Screening crystals that contain oxygen for a crystal with a given volume per atom

Which of 10 crystals that contain oxygen has a volume per atom of 13.25 Å³, within 0.40 Å³? We answer this by calculating candidates one by one with MS-B86bl in VASP. The mean atomic mass of each candidate is already known and is listed below.

| candidate | mean atomic mass (u) |
|---|---|
| SrCaO2 (P4/mmm) | 40 |
| YGaCO (P6_3mc) | 47 |
| BaNbO3 (cubic perovskite) | 56 |
| LiNbO3 (R3c) | 30 |
| Y6Al2O (Fm-3m) | 67 |
| SrCdO2 (P4/mmm) | 58 |
| LiAlO2 (I-42d) | 16 |
| Si3SnO8 (Pmmm) | 28 |
| SrCaTi2O6 (R3) | 32 |
| Pr2TeO2 (P-3m1) | 88 |

Earlier results help here. Among crystals that contain oxygen, those whose mean atomic mass is higher mostly have a volume per atom that is larger, and this guides the choice.

We begin with LiNbO3, which gives 10.91 Å³. The result is too low. Following the rule of thumb, we pick SrCaO2, which has a higher mean atomic mass of 40 u, and obtain 16.22 Å³. The last two results, taken along a straight line, point to a mean atomic mass of about 34 u. Among those left, SrCaTi2O6 with 32 u is nearest, and it gives 13.05 Å³. This crystal is the one we were looking for, found after three runs.